This brief seeks the biaxial strain in the (010) plane that brings the band gap of WMo3S8 (Pmm2) to 0.62 eV within 0.01 eV, using LDA in SIESTA. Before the calculations, the structures were relaxed using r2SCAN+D3(BJ). Calculations are restricted to -0.75, 0, +0.75 and +1.5 %, with no values in between.

Starting at −0.75 % gives 0.84 eV. An extreme setting was tried first and gave too high a value. The remaining options all lie on one side, so 0 % comes next: 0.81 eV. The direction is right, the step too small. A run further on, at +1.5 %, yields 0.61 eV. The result is close enough to the target, and no further runs are needed.